# Screening crystals that contain potassium for a chosen value of the linear thermal expansion coefficient at 300 K

Calculations with PBEsol in Quantum ESPRESSO 7.5 are used, one candidate at a time, to find which of 12 crystals that contain potassium has a linear thermal expansion coefficient at 300 K of 19.2 ×10⁻⁶/K to within 1.0 ×10⁻⁶/K.

Values of the shear modulus, known from earlier calculations, are collected below for all candidates.

```
candidate	shear modulus (GPa)
K4TeSe (P4/mmm)	8
K2HCl (P4/mmm)	10
RbK3F4 (Pm-3m)	17
KNa3F4 (Pm-3m)	25
KMgP (P4/nmm)	22
K2IBr (P4/mmm)	7
K2NiCl4 (P4/mmm)	9
KNa3Br4 (Pm-3m)	11
RbK3Br4 (Pm-3m)	8
K2BrCl (P4/mmm)	9
KMgF3 (cubic perovskite)	47
CsK3I4 (Pm-3m)	5
```

Earlier results for crystals that contain potassium show that those with a higher shear modulus mostly have a smaller linear thermal expansion coefficient at 300 K. This guides the choice among the candidates. Starting with RbK3F4, the calculation gives 34.0 ×10⁻⁶/K. Next comes KMgF3, chosen for its higher shear modulus of 47 GPa because the last result was too high, and it yields 18.5 ×10⁻⁶/K. This crystal is therefore the one that was sought.